The aim is to find, among 10 crystals that contain gallium, one with an effective electron mass of 0.291 mₑ, within 0.007 mₑ. Candidates are calculated one by one with LDA in CP2K. The geometries used here were relaxed with PBE in an earlier step.

Earlier calculations give the minimum direct gap of each candidate:

```
candidate  structure  minimum direct gap (eV)
ScGa3O6           R3                      3.0
Ga2Se3            Cc                      0.8
Al2GaN3           Pm                      3.1
AlGa5N6         P31m                      2.0
Zn3Ga2O6         R3m                      0.8
GaInO3           R-3                      1.5
ScAlGa2N4         Cm                      2.5
YGa2N3         P-3m1                      1.2
Al4Ga3As7        R3m                      0.6
ScAlGa2O6         R3                      3.8
```

The choice draws on earlier results for crystals that contain gallium: there, a larger minimum direct gap usually comes with a larger effective electron mass.

The search starts with GaInO3, which gives 0.156 mₑ. Since the result lies below the target, Al2GaN3 (Pm) comes next, with a larger minimum direct gap of 3.1 eV. Its value is 0.279 mₑ. Too low, so the search moves to a larger minimum direct gap and takes ScAlGa2O6 (3.8 eV), which yields 0.362 mₑ. The search closes here. From the results and the rule used to pick candidates, the wanted minimum direct gap lies between 3.1 eV and 3.8 eV, and none of the untried crystals has a value in that range. Closest so far: Al2GaN3 (Pm), with 0.279 mₑ.